This search concerns ZnRh2O4 (spinel). We want the biaxial strain in the (001) plane at which its minimum direct gap is 0.877 eV, within 0.002 eV. All runs use PBE in Quantum ESPRESSO 7.5. Only the settings -2, -1, 0 and +2 % can be used for the runs.

First we calculate at −2 %. This gives 0.882 eV. Our first run took an end setting. The value came out too high. So we can only move in one direction. We try 0 % and get 0.868 eV. We draw a straight line through the last two results. It meets the target at about −1.3 %. We run at −1 %, the closest setting we have, and get 0.878 eV. The result at −1 % is 0.878 eV. This is close enough to 0.877 eV, so we stop here.

The table below lists all runs in the order in which they were made.

| strain (%) | minimum direct gap (eV) |
|---|---|
| −2 | 0.882 |
| 0 | 0.868 |
| −1 | 0.878 |